### Adjusting biaxial strain in the (0001) plane to reach a target density in Al2O3 (R-3c)

Calculations at the rigid-ion Morse level in LAMMPS 22 Jul 2025 are used here to find at which biaxial strain in the (0001) plane the density of Al2O3 (R-3c) equals 4.06 g/cm³, within 0.01 g/cm³. Runs are possible only at the following settings: -0.75, 0, +0.75 and +1.5 %.

At +1.5 %, the first result is 3.98 g/cm³. Our value at this stage is too low, and stretching a crystal usually lowers its density. The next setting is therefore +0.75 %, with a result of 4.02 g/cm³. From the last two runs, a straight line puts the target at about 0.00 %. Closest to that is 0 %, with a result of 4.06 g/cm³. Being within the tolerance, this result concludes the search.